### Volume per atom of AlGa2As3 (Imm2) as a function of strain along [010] under uniaxial stress

Calculations with PBEsol in GPAW are used to determine the strain along [010] under uniaxial stress at which AlGa2As3 (Imm2) has a volume per atom of 22.921 Å³, within 0.020 Å³. Calculations are available only at -1.6, -0.8, 0, +0.8 and +1.6 %, so the question can be answered only for these settings.

At 0 %, the initial calculation yields 23.011 Å³. Given that stretching a crystal usually gives it more volume, and that the present value is too high, the setting -1.6 % follows. Its result is 22.824 Å³. A straight line through the last two runs reaches the target at about -0.77 %. The nearest available setting is -0.8 %, which gives 22.920 Å³. Since the target of 22.921 Å³ is met within the tolerance, the search stops here.